Target: a minimum direct gap of 0.99 eV ± 0.04 eV, sought among 9 crystals that contain tungsten. Each candidate is a separate HSE06@PBE calculation in GPAW. The crystal structures had been relaxed beforehand with rVV10, not with the method used for these calculations.

The candidates and their previously known mean atomic mass are listed here.

\begin{tabular}{lr}
\hline
candidate & mean atomic mass (u) \\
\hline
W2SeS3 (P3m1) & 90.47 \\
W2TeS3 (P3m1) & 98.58 \\
ZnWO4 (C2/c) & 52.20 \\
W2MoS6 (Cm) & 72.89 \\
WMoTe2Se2 (P3m1) & 115.49 \\
WMoSe4 (P-6m2) & 99.28 \\
WMoTe4 (P-3m1) & 131.70 \\
WMoSe4 (P-3m1) & 99.28 \\
WMoTe3S (P3m1) & 115.77 \\
\hline
\end{tabular}

The choice was guided by earlier results for crystals that contain tungsten: where the mean atomic mass is higher, the minimum direct gap is mostly smaller.

First candidate: W2MoS6, 2.14 eV. To bring the value down, a candidate with a higher mean atomic mass is needed. W2TeS3, whose mean atomic mass is 98.58 u, gives 1.39 eV. Taking the last two results as points on a straight line places the target at a mean atomic mass near 112.28 u. With 115.49 u, WMoTe2Se2 is the nearest remaining candidate. It gives 1.00 eV. This crystal is therefore the one sought, and the search ends here.